The aim is to find the biaxial strain in the (001) plane at which Li2PdH4 (I4/mmm) has a volume per atom of 9.7 Å³, to within 0.1 Å³. Each trial setting is calculated with PBEsol using GPAW 26.7.0. Runs are available at -3, -1.5, 0, +1.5 and +3 % and at no other settings.

The search opens with a run at −1.5 %, which gives 8.9 Å³. The value obtained so far is too low. Since stretching a crystal usually gives it more volume, the next run uses 0 %, which gives 9.2 Å³. Drawing a straight line through the last two points puts the target near +2.5 %. We run the closest available setting, +3 %, and obtain 9.7 Å³. The result is close enough to the target of 9.7 Å³, and no further runs are needed.